Calculations with r2SCAN+D3(BJ) in VASP determine the biaxial strain in the (001) plane at which the mean nearest-neighbour distance of In4Se3S3 (P2/m) comes to 2.646 Å, within 0.003 Å. Runs are available only at -3, -1.5, 0, +1.5 and +3 %.

A first calculation at 0 % yields 2.615 Å. It is known that stretching a crystal usually moves its atoms apart. The value so far being too low, +1.5 % was chosen next and gave 2.630 Å. A straight line through the last two runs reaches the target at about +3.1 %. The nearest available setting, +3 %, gives 2.645 Å. This lies within the tolerance of the target, so the search ends.

The complete sequence of runs is given in the following table.

```
strain (%),mean nearest-neighbour distance (Å)
0,2.615
1.5,2.630
3,2.645
```